### Matching a wanted minimum direct gap for PbTiO3 (P4mm) by adjusting the biaxial strain in the (110) plane

We want the biaxial strain in the (110) plane at which PbTiO3 (P4mm) has a minimum direct gap of 2.046 eV, to within 0.010 eV. The runs use LDA in CP2K 2026.2. The available settings are -1.6, -0.8, 0, +0.8 and +1.6 %. There are no runs at any other setting.

The first run is at +1.6 % and gives 2.089 eV. Too high at an extreme setting means the search can only move one way. The next run uses 0 % and returns 1.996 eV.

Draw a straight line through the last two points: it hits the target near +0.86 %. We take +0.8 %, the closest setting, and get 2.051 eV. That is close enough to 2.046 eV, within the tolerance, so the search ends after three runs.